In this exercise, we look for the biaxial strain in the (100) plane at which Al3InO6 (Cm) has a band gap of 3.164 eV, to within 0.010 eV. The calculations use PBEsol in VASP 6.6.1. Keep in mind that runs exist for -2.25, -1.5, -0.75 and 0 % only.

We start at 0 % and get 3.136 eV. Our first run sat at the end of the range of settings, and its value came out too low. Only settings on one side remain, so we try −1.5 % next, which gives 3.274 eV.

Since the results at −1.5 % and 0 % bracket the target, we try −0.75 %, which lies between them, and get 3.206 eV. The target of 3.164 eV sits between the results for −0.75 % and 0 %, but no setting lies between these two, and neither result is within the tolerance. The closest is 0 %, with 3.136 eV. A straight line through both results hits the target at about −0.30 %.